### Exercise: finding a wanted bulk modulus among crystals of space group Pm that contain sulfur

Exercise: search 8 crystals of space group Pm that contain sulfur for a bulk modulus of 34.5 GPa. The tolerance is 0.9 GPa. We calculate one candidate at a time with LDA in CP2K.

The table lists the formation energy of each candidate. These values come from earlier calculations.

```
candidate     formation energy (eV/atom)
GeSnS2                             −0.43
ZrSnSe2S2                          −0.93
Ga4TeSeS2                          −0.49
InBi2SbTe4S2                       −0.29
Cd4TeSeS2                          −0.54
Cd4Te2SeS                          −0.45
CdCoSb2S2                          −0.28
Al4TeSeS2                          −0.67
```

Earlier results for crystals of space group Pm that contain sulfur show a trend. Those with a higher formation energy mostly have a higher bulk modulus. We use this to guide the choice. The search begins with CdCoSb2S2, which gives 90.5 GPa. That value is too high. A lower formation energy should help, so we try ZrSnSe2S2 (−0.93 eV/atom). The result is 34.2 GPa. This lies within the tolerance. The search therefore stops at this crystal.